## The volume per atom of Al2InBP4 (P3m1) as a function of strain along [0001] under uniaxial stress

The aim is to find, by calculation with PET-OMAD-S in UPET 0.3.1, the strain along [0001] under uniaxial stress for which the volume per atom of Al2InBP4 (P3m1) equals 19.277 Å³ within 0.010 Å³. Calculations are available at -0.75, 0, +0.75 and +1.5 % and at no other settings.

A first calculation is made at +0.75 % and returns 19.376 Å³.

The value so far is too high. Since stretching a crystal usually gives it more volume, the next setting is -0.75 %, which gives 19.239 Å³.

The linear estimate from the last two runs is about -0.33 %, and the nearest available setting, 0 %, yields 19.306 Å³.

No available setting meets the target of 19.277 Å³ within the tolerance. It lies between the results for -0.75 % and 0 %, which are neighbours, and the nearer one is 0 %, giving 19.306 Å³. Joining the two results by a straight line gives about -0.32 %.